Using the unnamed code with PBE, runs at several values of the biaxial strain in the (100) plane are made until the density of BaSrHf2O6 (Pmm2) is within 0.020 g/cm³ of 7.397 g/cm³. Runs are available only at the following settings: 0, +1, +2 and +3 %.

The search starts at 0 %, which gives 7.718 g/cm³. Going to +1 % is the natural next step, because the value is too high and stretching a crystal usually lowers its density. The run at +1 % gives 7.601 g/cm³. Drawing a straight line through the last two results puts the target near +2.7 %. The closest setting on offer is +3 %, and it gives 7.385 g/cm³. That is within the tolerance, so the search ends here.